This page records a search among 14 point defects in crystals that contain silicon for a maximum gap near the Fermi level of 0.8 eV (tolerance 0.2 eV). Each candidate was calculated individually with r2SCAN+rVV10 as implemented in the unnamed plane-wave code.

Values of the distance to the site's neighbours from earlier calculations are available for all candidates and are shown in the table.

```
candidate	crystal structure	defect	mean distance to neighbours (Å)
SiC	P3m1	O-doped, cell of 70 atoms	2.0506
CuSiO3	Pmma	25% Al	1.7504
Mg2SiO4	spinel	Sb-doped, cell of 56 atoms	2.3028
VCoSi	half-Heusler	12.5% Pd	2.4421
SiS2	Ibam	Fe-doped, cell of 48 atoms	2.1989
CdSiP2	I-42d	Ni-doped, cell of 40 atoms	2.2592
In4SiGe3O14	R-3m	Sn-doped, cell of 44 atoms	2.0380
SiSn6O8	F-43m	Fe-doped, cell of 60 atoms	1.8779
Si	Cmcm	Bi-doped, cell of 60 atoms	2.6577
Si2N2O	Cmc2_1	Cd-doped, cell of 40 atoms	2.1178
Y2Si2O7	P2_1/m	Ge-doped, cell of 44 atoms	1.7431
CdAg2SiS4	Pmn2_1	Zn-doped, cell of 32 atoms	2.3522
ZrSiO4	I4_1/a	Sb-doped, cell of 48 atoms	1.9555
Ca2SiO4	I4/mmm	Se-doped, cell of 35 atoms	2.2997
```

In earlier results for point defects in crystals that contain silicon, crystals with a larger distance to the site's neighbours have mostly shown a smaller maximum gap near the Fermi level. This observation is used to choose among the candidates.

The first candidate is Sn-doped In4SiGe3O14, whose maximum gap near the Fermi level comes out as 2.0 eV.

To lower the result, a candidate with a larger distance to the site's neighbours is needed. Ni-doped CdSiP2, at 2.2592 Å, gives 0.9 eV.

This crystal meets the target within the tolerance and is the one sought.